Which of the crystals that contain ruthenium reaches the wanted density of states near the Fermi level

The goal is to find, among 14 crystals that contain ruthenium, one with a density of states near the Fermi level of 0.577 states/eV per atom ± 0.040 states/eV per atom. Each candidate is calculated with r2SCAN in VASP.

Known values of the mean atomic mass for the candidates:

| candidate | mean atomic mass (u) |
|---|---|
| RuW (R-3m) | 142 |
| Ni4Ru5 (I4/mmm) | 82 |
| Ba2ZrRuO6 (P4/mmm) | 56 |
| Al4Co2RhRu (I4/mmm) | 54 |
| Al4Ni3Ru (P4/mmm) | 48 |
| Ru2Mo2CN3 (P3m1) | 56 |
| AlRhRuW (P4mm) | 104 |
| TiNbAl2Ru4 (P4/mmm) | 75 |
| NbRu2Mo (P4mm) | 98 |
| NiRu2Mo (P-6m2) | 89 |
| MnRu (Imma) | 78 |
| Ba2TaRuO6 (P4/mmm) | 65 |
| RbScRu2O6 (I-42m) | 43 |
| PtRu7 (P-6m2) | 113 |

For crystals that contain ruthenium, earlier results link a higher mean atomic mass to a higher density of states near the Fermi level in most cases. This trend guides which candidate is tried next.

1. First, Al4Ni3Ru is calculated, giving a density of states near the Fermi level of 0.341 states/eV per atom.
2. The result is below the target. We move to a higher mean atomic mass and try Ba2TaRuO6 (65 u), which gives 0.203 states/eV per atom.
3. The result for Ba2TaRuO6 moved away from the target, against the rule of thumb, so the mean atomic mass is not all that counts. Since the value is too low, we choose NbRu2Mo, whose mean atomic mass is higher at 98 u. The result is 1.062 states/eV per atom.
4. A straight line through the two latest results suggests a mean atomic mass of about 79 u. The next run is for MnRu, at 78 u, and gives 0.710 states/eV per atom.
5. The last two results, on a straight line, reach the target at a mean atomic mass of about 70 u. We take TiNbAl2Ru4 (75 u), the nearest remaining, and get 0.610 states/eV per atom.

This crystal meets the target of 0.577 states/eV per atom within tolerance, so the search stops.